This search looks for a crystal among 9 crystals of space group Cm whose maximum zone-centre phonon frequency without LO shift comes to 351 cm⁻¹, to within 30 cm⁻¹. Each is calculated in turn with PET-OMat-S+D3(BJ) in UPET 0.3.1.

Earlier calculations supply mean nearest-neighbour distance for all candidates, listed below.

| candidate | mean nearest-neighbour distance (Å) |
|---|---|
| HfTi2VO8 | 1.8767 |
| ZnGaCuSe3 | 2.3989 |
| Mo4TeSe7 | 2.5412 |
| WMo4S10 | 2.3985 |
| BiPN2Cl4 | 1.9823 |
| ZnInCuSe3 | 2.4383 |
| ZnAlCuSe3 | 2.3874 |
| Sc4Te3S3 | 2.6679 |
| AlB5AsN5 | 1.5334 |

For crystals of space group Cm, a larger mean nearest-neighbour distance has mostly gone with a lower maximum zone-centre phonon frequency without LO shift in earlier results. That trend steers the selection.

The first crystal calculated is BiPN2Cl4, with a maximum zone-centre phonon frequency without LO shift of 966 cm⁻¹.

This is too high, so a crystal with a larger mean nearest-neighbour distance comes next: Mo4TeSe7, whose mean nearest-neighbour distance is 2.5412 Å. It gives 345 cm⁻¹.

That matches the target of 351 cm⁻¹, so this crystal is the answer. Search closed after two runs.